To find a crystal among 15 crystals of three elements whose volume per atom equals 10.6 Å³ within 0.6 Å³, we calculated the volume per atom candidate by candidate using r2SCAN in GPAW 26.7.0.

The mean atomic mass of each candidate is already known and is listed in the following table.

```
candidate,structure,mean atomic mass (u)
Tl3AsO3,R3m,105.2
Ge7Sn3C2,Cm,74.0
GaInSe2,I222,85.6
TaCu3Te4,P-43m,110.2
NaSbS2,C2/c,52.2
CaAgAs,P-62m,74.3
KNbS3,cubic perovskite,45.6
ZnSnO2,I4_1/amd,54.0
ZrMoN2,P-3m1,53.8
In2CdS4,spinel,67.2
ZnSnS2,P-4m2,62.1
MgGaAu2,P6_3/mmc,122.0
Zr2NbO6,P-3m1,41.3
Cu3BiTe4,Fmm2,113.8
ScInO3,R3c,41.6
```

Since earlier results for crystals of three elements show that a larger volume per atom is mostly found where the mean atomic mass is higher, the search was directed accordingly. The first candidate, Ge7Sn3C2, gives a volume per atom of 21.4 Å³. This is above the target, so we turned to a crystal with a lower mean atomic mass, namely Zr2NbO6 (41.3 u), which gives 10.7 Å³. This crystal is therefore the one sought, and the search ended after two runs.